Among 14 films that contain phosphorus, I wanted one with an ionisation energy of 5.692 eV, to within 0.060 eV. The ionisation energy was calculated with r2SCAN in the unnamed plane-wave code for one candidate at a time. The mean nearest-neighbour distance of each candidate is already known from earlier calculations, and I list it in the table below.

```
candidate,crystal structure,film,mean nearest-neighbour distance (Å)
In2PN(11-20),P3m1,5.8 Å,2.2124
In5AsP4(11-20),R3m,6.4 Å,2.5447
NaSnP(11-20),P6_3mc,5.9 Å,2.6333
Ga4Sb2AsP(11-20),–,"8 Å, P at the surface",2.4475
AlGa3InP5(11-20),R3m,7.8 Å,2.3523
CuP2(110),P2_1/c,3.5 Å,2.2262
MgZnCdP2(11-20),–,"8 Å, Cd at the surface",2.4956
MgGeP2(010),Pna2_1,4.1 Å,2.2794
Al2GaIn2P5(11-20),R3m,8.0 Å,2.3739
GaIn2AsP2(010),Cc,6.2 Å,2.4186
ZnSnAsP(010),Cc,12.2 Å,2.4211
Al2SbP(11-20),P3m1,18.4 Å,2.4339
Al5As3P2(11-20),R3m,4.0 Å,2.3373
AlGa4As3P2(100),I-4m2,7.9 Å,2.3762
```

For films that contain phosphorus, earlier results point to a pattern: a larger mean nearest-neighbour distance usually comes with a lower ionisation energy. That is what I went by here.

1. The search starts at ZnSnAsP(010), whose ionisation energy is 5.215 eV.
2. Below the target, so I went to a smaller mean nearest-neighbour distance. Al5As3P2(11-20) (2.3373 Å) gives 6.082 eV.
3. The linear estimate from the last two points gives a mean nearest-neighbour distance of about 2.3750 Å. Of the remaining crystals, Al2GaIn2P5(11-20) comes closest at 2.3739 Å, with 5.720 eV.

This crystal is the match, and the search is finished after three runs.